The task is to find one of 11 crystals that contain arsenic whose maximum zone-centre phonon frequency without LO shift is 247.3 cm⁻¹, within 7.0 cm⁻¹. The maximum zone-centre phonon frequency without LO shift is obtained from calculations with PET-MAD-S 1.6 in UPET, made for a single candidate at a time. The bulk modulus of each candidate is already known from earlier calculations and is listed in the following table.

\begin{tabular}{lr}
\hline
candidate & bulk modulus (GPa) \\
\hline
Al6SbAs3N2 (P3m1) & 81.99 \\
Al4As3P (Pmm2) & 70.38 \\
In5As2P3 (C2) & 60.97 \\
TaAs (I4\_1md) & 150.71 \\
CsHg4As3 (P4/mmm) & 23.80 \\
Ga3InSb2As2 (P3m1) & 52.33 \\
Cu3AsP (Pmm2) & 97.84 \\
Ru2Mo2As3C (P3m1) & 166.58 \\
Ga4In3As7 (R3m) & 58.61 \\
AlGa2In2As5 (R3m) & 60.72 \\
Ga2In2SbAs3 (R3m) & 55.07 \\
\hline
\end{tabular}

Earlier results for crystals that contain arsenic show that those with a higher bulk modulus mostly have a higher maximum zone-centre phonon frequency without LO shift as well, and this guides the choice among the candidates.

The first candidate is AlGa2In2As5, whose maximum zone-centre phonon frequency without LO shift comes out as 369.7 cm⁻¹.

To bring the result down, a crystal with a lower bulk modulus is chosen, namely CsHg4As3 at 23.80 GPa, and it yields 135.0 cm⁻¹.

The last two results, read as a straight line, place the target at a bulk modulus of about 41.47 GPa. This points to Ga3InSb2As2, the nearest of the remaining candidates at 52.33 GPa, which gives 251.7 cm⁻¹.

With this value inside the tolerance, the crystal in question has been found.